Our aim is to tune the biaxial strain in the (0001) plane until the strain normal to the plane of KYS2 (R-3m) equals 0.51 % within 0.09 %, with every step computed using PW91 in VASP. In answering it, we can draw only on calculations at -1.5, -0.75, +0.75 and +1.5 %, the settings at which runs are possible.

The first run, at -1.5 %, gives 0.93 %. The result up to this point is too high. It is known that a crystal that is stretched in a plane usually gets thinner across it, so the setting has to be shifted accordingly, and with -0.75 % the calculation gives 0.46 %. With this result inside the tolerance, the search stops, having taken two runs in total. If we interpolate between the calculated points, the value of exactly 0.51 % corresponds to roughly -0.830 %.